Target: lattice parameter c of TiSnS4 (P-3m1) equal to 11.1327 Å (tolerance 0.0200 Å). Varied: pressure. Method: PBE+D3(BJ), GPAW 26.7.0. Calculations are available only at 0, 1, 2 and 3 GPa.

A first calculation at 0 GPa gives 11.3275 Å. 1 GPa is chosen next. The value so far is too high, and pressure usually shortens the lattice parameters. The run with 1 GPa gives 11.1253 Å. This value meets the target within the tolerance, and the search is finished after two runs. The interpolated setting for exactly 11.1327 Å is about 0.96 GPa.